Finding the pressure at which W4Te3S5 (Pm) reaches a target band gap

For W4Te3S5 (Pm), we look for the pressure that brings the band gap to 0.301 eV, allowing a deviation of 0.005 eV, and we do so by running PBE+D3(BJ) calculations in VASP. Here the choice is limited: a run can be performed at 0, 1, 2, 3 and 4 GPa, and at no other setting.

At 1 GPa, the first calculation gives a value of 0.251 eV. Since the result is too low and one point does not reveal the direction, we try 0 GPa next and obtain 0.223 eV. Fitting a straight line to the last two points, we expect the target at about 2.8 GPa, so the next run is at 3 GPa, the nearest available setting. It yields 0.304 eV. That falls within the tolerance, so no further runs are needed, and the search is complete after three runs.